# Finding the biaxial strain in the (100) plane that gives Al2GaN3 (C222) the right density

The aim here is to find the biaxial strain in the (100) plane at which the density of Al2GaN3 (C222) reaches 4.233 g/cm³, within 0.005 g/cm³. Calculations with r2SCAN in VASP provide the answer. Runs are available at 0, +1, +2 and +3 % and at no other settings.

To begin with, a run at 0 % gives 4.270 g/cm³.

It is known that stretching a crystal usually lowers its density. Since the value found so far is too high, the search shifts accordingly to +2 %, where the result is 4.196 g/cm³.

A straight line through the last two runs reaches the target at about +1.0 %. The nearest available setting is +1 %, which gives 4.231 g/cm³.

With that, the target of 4.233 g/cm³ is met within the tolerance, and three runs turned out to be enough.